This part of the work searches over thickness of a film with (110) faces for CdTe (zinc blende) until its band gap matches 1.126 eV to within 0.020 eV, using PBEsol calculations in VASP 6.6.1. Runs are only possible at 6.9, 11.5, 16.1 and 20.6 Å.

First up is the run at 20.6 Å, which gives 1.031 eV. A value that is too low from the very end of the range narrows things down to one side. Our next run therefore used 11.5 Å, and it returned 1.298 eV. The target sits between the values at 11.5 Å and 20.6 Å. A run at 16.1 Å, between those two, gives 1.137 eV. We are now within the tolerance of the target, so no further runs are needed. In total the search took three runs.

The table below lists every run described above, in the order in which it was done.

| thickness (Å) | band gap (eV) |
|---|---|
| 20.6 | 1.031 |
| 11.5 | 1.298 |
| 16.1 | 1.137 |